# Determination of the biaxial strain in the (100) plane at which Cu2GeTe3 (Imm2) attains a specified density

The density of Cu2GeTe3 (Imm2) is to be brought to 5.920 g/cm³, within 0.010 g/cm³, by adjusting the biaxial strain in the (100) plane. Each run is a PET-OMat-S calculation in UPET. Results can be obtained at -2, -1, 0, +1 and +2 % and at no other setting.

A first run at 0 % gives 5.854 g/cm³. The value so far is too low. Since stretching a crystal usually lowers its density, the next setting is -2 %, which gives 5.979 g/cm³. The straight line through the two most recent results meets the target at about -1.1 %. The nearest possible setting is -1 %, and it gives 5.918 g/cm³. This falls within the tolerance of the target, so the search ends.

The complete sequence of runs is tabulated below.

| strain (%) | density (g/cm³) |
|---|---|
| 0 | 5.854 |
| -2 | 5.979 |
| -1 | 5.918 |